Looking through crystals of space group Pm-3n for a given linear thermal expansion coefficient at 300 K

We have 11 crystals of space group Pm-3n and want one whose linear thermal expansion coefficient at 300 K is 8.0 ×10⁻⁶/K, plus or minus 0.1 ×10⁻⁶/K. One candidate at a time, we calculate it with PET-OMAD-S in UPET. Each candidate's shear modulus is already known from earlier calculations, and the table shows them.

| candidate | shear modulus (GPa) |
|---|---|
| V3Au | 69.8 |
| Cr3Si | 156.6 |
| AlMo3 | 133.3 |
| V3Ge | 70.5 |
| V3Pt | 99.6 |
| Cr3Sn | 100.0 |
| V3Sn | 42.0 |
| GaMo3 | 122.3 |
| Mo3Ge | 121.6 |
| V3Sb | 84.6 |
| Zr3Au | 60.5 |

The choice is guided by earlier results for crystals of space group Pm-3n, in which a higher shear modulus mostly came with a smaller linear thermal expansion coefficient at 300 K.

We start with GaMo3, and its linear thermal expansion coefficient at 300 K comes out at 6.5 ×10⁻⁶/K. The result is below the target, so we pick a crystal with a lower shear modulus, namely V3Sb at 84.6 GPa, and get 8.7 ×10⁻⁶/K. Using a straight line through the two latest results, we'd want a shear modulus of about 96.6 GPa. Among those left, V3Pt is nearest at 99.6 GPa, and its result is 7.5 ×10⁻⁶/K. We've now done three runs, and it's worth stepping back. The pattern in the results, together with the search rule, points to a shear modulus between 84.6 GPa and 99.6 GPa. When we check the candidates we haven't run yet, none of them has a value there. So we stop here without a match, and the closest result remains 7.5 ×10⁻⁶/K for V3Pt.